The task is to find, among 15 crystals of space group I-4m2, a crystal with a refractive index of 2.144, within 0.040. Each candidate is calculated in turn with PBEsol in VASP.

The table below lists the band gap for every candidate, taken from earlier calculations.

```
candidate    band gap (eV)
Mg2Zn2CdTe5          1.333
ZrSi2SnO8            2.809
TiBN2Cl              1.301
Sc3Ga5N8             2.103
TiSnO4               2.374
ZrGeO4               3.071
CsGaF4               5.650
Ti2SiSnO8            2.342
AlGa2N3              2.409
TiSiO4               2.126
ScTaO4               2.675
LiZnInS2             1.378
MgZn2Te2Se           1.352
TiGeO4               2.485
Mg2ZnS3              2.768
```

Among crystals of space group I-4m2, a larger band gap has mostly gone with a lower refractive index in earlier results, which helps us decide what to try.

For Mg2Zn2CdTe5, the first candidate, we obtain 2.748. With the result above the target, the next choice is ZrSi2SnO8, which has a larger band gap of 2.809 eV. Its result is 2.022. A straight line through the last two results puts the target at a band gap of about 2.561 eV. Of the crystals left, TiGeO4 comes nearest, at 2.485 eV, and gives 2.309. From a straight line through the last two points, the target should sit at a band gap of about 2.671 eV. ScTaO4, at 2.675 eV, is the closest one left and gives 2.192. That is too high, so the next candidate should have a larger band gap: Mg2ZnS3, with 2.768 eV. It gives 2.167. With this result within the tolerance, we have found our crystal after five runs in total.